# ScInO3 (P6_3/mmc): adjusting biaxial strain in the (0001) plane to reach a wanted minimum direct gap

To see at which biaxial strain in the (0001) plane ScInO3 (P6_3/mmc) attains a minimum direct gap of 2.09 eV, within 0.01 eV, we run a sequence of calculations with PBEsol in SIESTA 5.4.2. We should keep in mind that runs can only be made at the following settings: -0.75, 0, +0.75 and +1.5 %.

Starting at 0 %, we find 2.19 eV. That is too high, and from one run we cannot tell which way to go. So we try +0.75 % as well, which gives 2.09 eV. With this the target of 2.09 eV is reached within the tolerance, and the search ends after two runs.